Goal: the biaxial strain in the (0001) plane where Ti4Al2CN (P-3m1)'s mean nearest-neighbour distance comes to 2.2748 Å, within 0.0005 Å. Calculations are done with PBE in CP2K 2026.2. We can run the calculation at -1.5, -1, -0.5 and 0 % only.

At 0 %, the first run gives 2.2858 Å.
The result is too high. Recall that stretching a crystal usually moves its atoms apart. We therefore try −1 % and get 2.2788 Å.
From the last two runs, a straight line puts the target at about −1.57 %. The nearest setting is −1.5 %. There we get 2.2751 Å.
That is close enough. The search took three runs.

All runs described above are listed here in order.

```
strain (%)  mean nearest-neighbour distance (Å)
0                                        2.2858
−1                                       2.2788
−1.5                                     2.2751
```